Using LDA in GPAW 26.7.0, we look for the biaxial strain in its plane that brings the band gap of BiSbS3 (single layer) to 0.903 eV, within 0.020 eV. Keep in mind, though, that runs are possible at -1.6, -0.8, 0, +0.8 and +1.6 % and nowhere in between.

Beginning at 0 %, the result is 0.736 eV. The value falls short, and with only one point we don't know which way to go. A second run at +1.6 % gives 0.582 eV. From the last two runs, a straight line suggests about -1.74 %. So -1.6 % is next, being the nearest we have, and it comes out at 0.902 eV. So we have hit the target of 0.903 eV within the tolerance, and it took three runs in total.

If you want the whole sequence at a glance, every run so far is in the table below, in the order it was made.

```
strain (%)  band gap (eV)
0                   0.736
1.6                 0.582
-1.6                0.902
```